My aim was to find the pressure for which the change in volume per atom of AlB3N4 (Imm2) comes to -6.75 % with an accuracy of 0.30 %. I did this with MACE-MPA-0+D3(BJ) in MACE. Runs were possible only at 1.5, 3, 4.5 and 6 GPa, so I had to choose from these values.

At 6 GPa, where I began, the value came out as -8.18 %. Since I had started at one end of the range and the result was too low, I could only move in one direction. I chose 4.5 GPa next, and it gave -6.63 %.

Since this lies within the tolerance, I took it as the final result and stopped. Between the runs, the value should pass exactly -6.75 % at about 4.62 GPa, according to an interpolation.